Adjusting the pressure until HgCdSe2 (P-4m2) has the required mean nearest-neighbour distance

Goal: find the pressure at which HgCdSe2 (P-4m2) has a mean nearest-neighbour distance of 2.5990 Å (±0.0030 Å). All runs used LDA in Quantum ESPRESSO 7.5. Runs are only available at 0, 1, 2, 3 and 4 GPa.

I started at 0 GPa and got 2.6117 Å.

Since pressure usually brings the atoms closer together and the value so far is too high, 2 GPa is the next setting to try. It gives 2.5837 Å.

The last two runs, joined by a straight line, put the target near 0.9 GPa. The closest available, 1 GPa, gives 2.5972 Å.

That is close enough, so the search stops after three runs.